# Finding the strain along [0001] under uniaxial stress that gives Al4C3 (R-3m) the desired volume per atom

At which strain along [0001] under uniaxial stress does the volume per atom of Al4C3 (R-3m) come to 11.68 Å³, within 0.01 Å³? The question was answered with PBEsol calculations carried out in Quantum ESPRESSO. Runs are available at 0, +0.8, +1.6 and +2.4 % and at no other settings, which means the setting in question can only be one of these.

The initial run is made at 0 % and gives 11.48 Å³. It is known that stretching a crystal usually gives it more volume. With the current value too low, this pointed the search toward +0.8 %, and the run there gave 11.55 Å³.

A linear estimate from the last two results places the target near +2.29 %. The closest setting available is +2.4 %, where the value is 11.69 Å³. The result is within the tolerance of the target, which concludes the search.